# Finding the biaxial strain in the (0001) plane that gives Cd2SeS (P3m1) the wanted in-plane stress

Task: find the biaxial strain in the (0001) plane at which the in-plane stress of Cd2SeS (P3m1) reaches 0.6 GPa, within 0.1 GPa. Each trial is a Stillinger-Weber calculation in LAMMPS 22 Jul 2025. Keep in mind that calculations are possible at -1, -0.5, +0.5 and +1 % only.

We start at −0.5 % and obtain −0.6 GPa. So far the result is too low, and it is known that more stretching needs more tensile stress. The search therefore continues with +0.5 % and obtains 0.6 GPa. That is close enough to 0.6 GPa to lie within the tolerance, so the search stops after two runs.